At what biaxial strain in the (0001) plane does the volume per atom of Zr2Ti3N5 (R-3m) reach 10.53 Å³, to within 0.01 Å³? We answer this with PET-MAD-S 1.6 calculations in UPET 0.3.1. Calculations are available only at -1, -0.5, 0, +0.5 and +1 %, so the answer has to be one of these settings.

We begin at 0 % and obtain 10.58 Å³. The value so far is too high. Since stretching a crystal usually gives it more volume, the next setting to try is −0.5 %, which gives 10.52 Å³. This lies within the tolerance, so 10.53 Å³ counts as reached after two runs in total.